# The biaxial strain in the (0001) plane that gives ZrSn3S8 (R-3m) a chosen band gap

The target is a band gap of 1.056 eV for ZrSn3S8 (R-3m), within 0.006 eV. The setting to vary is biaxial strain in the (0001) plane. Each run uses r2SCAN in the unnamed code. The settings at which a calculation may be performed are restricted to -0.75, 0, +0.75 and +1.5 %.

The search begins at -0.75 %. There the value is 0.941 eV.

An end setting was tried first, and the value was too low. The remaining settings all lie on one side of it. Next comes 0 %, which gives 0.986 eV.

A linear estimate from the last two runs points to about +1.17 %. The run at +1.5 % is the nearest possible. Its value is 1.069 eV.

The results at 0 % and +1.5 % bracket the target. A run at +0.75 % lies in between. It gives 1.038 eV.

Here the search stops without success. The results for +0.75 % and +1.5 % lie on either side of 1.056 eV. No setting sits between these two. Neither result falls within the tolerance. Of the two, +1.5 % is closer, giving 1.069 eV. A linear estimate places the target near +1.19 %.